## The pressure at which Y2HfTiO7 (Cm) reaches the wanted mean nearest-neighbour distance

The mean nearest-neighbour distance of Y2HfTiO7 (Cm) should come to 1.986 Å, within 0.001 Å. I searched for the pressure that does this, using PBE in the unnamed code. We can only run it at 0, 2.5, 5 and 10 GPa.

First I tried 0 GPa. The result was 1.995 Å. The value is too high. From physics, pressure usually brings the atoms closer together. So the next run uses 2.5 GPa. The result is 1.990 Å.

A straight line through the two latest results hits the target near 4.5 GPa. The nearest setting is 5 GPa, and there the result was 1.986 Å. This lies within the tolerance of the target. The search took three runs.